For BP (zinc blende), the uniaxial strain along z is sought at which the volume per atom equals 11.55 Å³ within 0.02 Å³. The search uses PBEsol as implemented in the unnamed code. The available runs are restricted to -3, -2.5, -2, -1.5, -0.5, 0, +0.5, +1, +2, +2.5 and +3 %.

Starting at -1.5 % yields 11.37 Å³. The value so far is too low. Since stretching a crystal usually gives it more volume, the next setting lies on the side this indicates, and 0 % gives 11.54 Å³. This is within tolerance of the target, so the search ends here.